Here 9 crystals of space group P4mm that contain oxygen are searched for a band gap of 3.3 eV, within 0.1 eV. TASK runs in GPAW 26.7.0 take them one after another. All crystals were relaxed with PBEsol first. Candidates with their known mean atomic mass:

\begin{tabular}{lr}
\hline
candidate & mean atomic mass (u) \\
\hline
ZrTiPb2O6 & 64.9 \\
TiSnO3 & 42.9 \\
ZrHfPb2O6 & 78.0 \\
TiSnPb2O6 & 67.7 \\
BaTiO3 & 46.6 \\
SrTiO3 & 36.7 \\
HfTiPb2O6 & 73.7 \\
PbTiO3 & 60.6 \\
ZrSnO3 & 51.6 \\
\hline
\end{tabular}

In earlier results on crystals of space group P4mm that contain oxygen, mean atomic masses and band gaps mostly rise together: a higher mean atomic mass, a larger band gap. That guides the choice.

1. The first candidate is ZrSnO3. Its band gap comes out as 2.4 eV.
2. To bring the value up, the next candidate has a higher mean atomic mass: TiSnPb2O6 (67.7 u). It returns 3.5 eV.
3. Linear estimate from the last two results: a mean atomic mass near 64.8 u. Of the remaining candidates, ZrTiPb2O6, at 64.9 u, comes nearest. Result: 3.3 eV.

This is the crystal that was looked for.